The question is which strain along [001] under uniaxial stress brings the volume per atom of Zn2Ni2SbAs (P4mm) to 15.26 Å³, within 0.01 Å³. It is answered by optB88-vdW calculations carried out with SIESTA. Runs are available at -1.5, -1, -0.5 and 0 % and at no intermediate or further settings.

The first run, at -1 %, gives 15.30 Å³. So far the result is too high. From physics, stretching a crystal usually gives it more volume. Accordingly, -1.5 % was run next, and it gave 15.26 Å³. This meets the target within the tolerance. The search stops here, with two runs made in total.